**Tuning the band gap of Sc5In2N7 (C2/m) by biaxial strain in the (001) plane**

This search seeks the biaxial strain in the (001) plane for which Sc5In2N7 (C2/m) has a band gap of 0.665 eV, with a tolerance of 0.008 eV. Each run is a PBEsol calculation performed in VASP. Within this study, a crystal can be evaluated at -2.25, -1.5, -0.75 and 0 % only.

Starting at -0.75 %, one obtains 0.788 eV.

The result lies above the target. To establish which way to proceed, the calculation is repeated at 0 %, with the result 0.821 eV.

Since the last change led away from the target, -1.5 %, on the other side, is tried next and gives 0.744 eV.

The last step moved in the right direction but not far enough. The next run is therefore made further on, at -2.25 %, and gives 0.667 eV.

This is within the tolerance around the target, and no further runs are needed. The search required four runs in total.